# Target electron affinity: a search through sheets that contain indium

This search covers 8 sheets that contain indium. It looks for an electron affinity of 4.610 eV, within 0.020 eV. Each run is a PBE+D3(BJ) calculation in the unnamed plane-wave code for a single candidate. For each candidate, the band gap was calculated earlier. The table below collects these values.

| candidate | form | band gap (eV) |
|---|---|---|
| InS | 4 layers | 1.05 |
| InSe | turned 180°, Se over a hollow | 0.99 |
| Ga3InSe4 | 2 layers | 1.30 |
| In2SeS | 4 layers | 0.87 |
| InTe | parallel, Te over Te | 1.20 |
| In2Se3 | single layer | 1.25 |
| GaIn3Se3S | 2 layers | 1.15 |
| GaIn2Se3 | single layer | 1.73 |

Earlier results cover sheets that contain indium. Within this group, the electron affinity is mostly smaller when the band gap is larger. This trend guides the next choice.

Run 1: InS. Result: 4.859 eV.

Since the value is too high, In2Se3 follows. Its band gap of 1.25 eV is larger. The calculation gives 4.173 eV.

Linear estimate: band gap of about 1.12 eV. Nearest remaining candidate: GaIn3Se3S, at 1.15 eV. Result: 4.595 eV.

Its value meets the target of 4.610 eV within the tolerance. The search stops with this crystal.